The question for Rb2HgF4 (I4/mmm) is at which biaxial strain in the (001) plane its volume per atom reaches 20.10 Å³, within 0.03 Å³. We answer it with PBEsol calculations in Quantum ESPRESSO. Only the settings -2.25, -1.5, -0.75 and 0 % are available for runs.

Our first calculation was done at 0 %. It gives 20.60 Å³. Our current value was too high. Physics helps here: stretching a crystal usually gives it more volume. That fixes the side of the next setting, -1.5 %, and the run there gave 20.25 Å³.

Taking a straight line through the last two runs, we expect the target near -2.14 %. The run at -2.25 %, the nearest setting available, gives 20.08 Å³. This result is inside the tolerance, so the search is complete.